The question is which of 10 crystals of three elements has an effective hole mass of 0.399 mₑ, within 0.030 mₑ. The effective hole mass is calculated with mBJ in VASP, one candidate at a time. Before these runs, all structures were relaxed with r2SCAN.

For each candidate, the minimum direct gap is available from earlier calculations:

```
candidate,structure,minimum direct gap (eV)
In2SbP,P-4m2,0.43
Y3Al4N7,C2/m,2.61
SiPb2O4,I4/mmm,3.17
Si2CO6,C2,8.88
MgSiAs2,I-42d,1.90
TlGeI3,R3m,1.20
Zn6Te5Se,P31m,2.28
Na4HgAs2,R-3m,1.81
Al6GaP7,Cm,2.69
Zn5Se2S3,R3m,2.96
```

The choice is guided by a trend seen in earlier results for crystals of three elements: a larger minimum direct gap mostly goes with a larger effective hole mass. The first candidate is SiPb2O4, and its effective hole mass comes out as 0.862 mₑ. To bring the value down, MgSiAs2 is next, as its minimum direct gap is smaller (1.90 eV). The result is 0.314 mₑ. The last two results, joined by a straight line, reach the target at a minimum direct gap of about 2.10 eV. So next is Zn6Te5Se, with 2.28 eV, giving 0.384 mₑ. With that, the search is over, since this crystal meets the target within tolerance.